Selecting a crystal from the crystals of space group Cmmm by its transverse speed of sound

Among 12 crystals of space group Cmmm, we searched for one with a transverse speed of sound of 2.65 km/s, within 0.09 km/s, calculating one candidate at a time with UPET 0.3.1 at the PET-OMat-S level.

The following table collects the volumes per atom of the candidates, which are known from earlier calculations.

| candidate | volume per atom (Å³) |
|---|---|
| VW2MoSi8 | 13.480 |
| MnNi7 | 11.019 |
| MnFe3 | 11.264 |
| ThFeB4 | 10.399 |
| Mg3PbSe2S2 | 21.943 |
| MnPt7 | 15.377 |
| Al3Rh5 | 13.848 |
| YNiPt4 | 17.345 |
| ZrNiH2 | 8.950 |
| Al2CoNi | 11.844 |
| MnPd7 | 15.159 |
| AlInCo4B4 | 9.726 |

Since earlier results for crystals of space group Cmmm show that a larger volume per atom mostly goes with a lower transverse speed of sound, the candidates are chosen with this in mind.

Calculated first, MnFe3 has a transverse speed of sound of 3.14 km/s. With the result above the target, we turned to VW2MoSi8, whose volume per atom of 13.480 Å³ is larger, and found 4.49 km/s. For VW2MoSi8, the result moved away from the target rather than toward it, indicating that more than the volume per atom is at play. As the result is too high, Mg3PbSe2S2 was taken next because of its larger volume per atom, 21.943 Å³, and it gives 2.62 km/s. This matches the target of 2.65 km/s within the tolerance, so this crystal is the one in question.